Setting the minimum direct gap of BaLaGaO4 (I4mm) by strain along [001] under uniaxial stress

I ran HSE06@PBE in GPAW 26.7.0 to find the strain along [001] under uniaxial stress at which BaLaGaO4 (I4mm) reaches a minimum direct gap of 5.160 eV. The tolerance was 0.010 eV. I took structures that had already been relaxed with PBE. I can only run it at -3, -1.5, 0, +1.5 and +3 %.

The first run, at 0 %, gives 5.085 eV. The value is below the target. With a single run the direction is unclear, so I tried -1.5 %. That gives 5.122 eV. Drawing a straight line through the last two points puts the target near -3.0 %. The nearest setting I can use is -3 %. It gives 5.154 eV. That is within the tolerance, so the search stops here.